## Picking one of the crystals of two elements by its density

The aim is to find, among 9 crystals of two elements, one with a density of 2.46 g/cm³, to within 0.30 g/cm³. Candidates are calculated one after another with r2SCAN, using the unnamed code.

Below, the candidates are listed with their known mean atomic masses.

| candidate | structure | mean atomic mass (u) |
|---|---|---|
| LaSi2 | I4_1/amd | 65.0 |
| In2Ru | Fddd | 110.2 |
| Ag2Cl3 | R-3c | 64.4 |
| V2O5 | P2_1/c | 26.0 |
| TaIr3 | Cu3Au type | 189.4 |
| AlPd | P2_13 | 66.7 |
| Si13C | R3 | 26.9 |
| La2O3 | P-3m1 | 65.2 |
| Ru3As | Pm-3n | 94.5 |

Earlier results for crystals of two elements show that those with a higher mean atomic mass mostly have a higher density. This guides the choice of the next candidate.

For In2Ru, the first candidate, the result is 10.01 g/cm³. Too high, so a lower mean atomic mass is wanted next. Si13C, with 26.9 u, gives 2.44 g/cm³. So this crystal meets the target 2.46 g/cm³, and no further candidates need to be checked.